# Finding the share of Se replaced by S that gives MoSe2 (single layer) the wanted lattice parameter a

The task here is to find the share of Se replaced by S at which MoSe2 (single layer) has a lattice parameter a of 3.31 Å, allowing 0.01 Å either way. The calculations use Stillinger-Weber in LAMMPS 22 Jul 2025. I can only run the calculation at the following settings: 0, 16.7, 66.7, 83.3 and 100 %.

I start with a run at 16.7 % and obtain 3.28 Å. The value so far is too low, but I do not yet know which way to go. A second run at 0 % gives 3.31 Å. The result is close enough to the target, so I end the search after two runs.